Calculations with PBEsol, run in the unnamed code, were used to find the biaxial strain in the (001) plane that brings the strain normal to the plane of Hf2Au (I4/mmm) to -1.09 %, allowing a deviation of 0.20 %. Calculations for this entry are available only at -1.5, -0.75, +0.75 and +1.5 %.

A first calculation at +1.5 % returns -1.99 %. The value so far is too low, and since a crystal that is stretched in a plane usually gets thinner across it, the next setting to try is +0.75 %, which gives -0.99 %. The answer is therefore +0.75 %, with a value of -0.99 %, reached in two runs. If one interpolates between the runs, the point where the value is exactly -1.09 % lies near +0.825 %.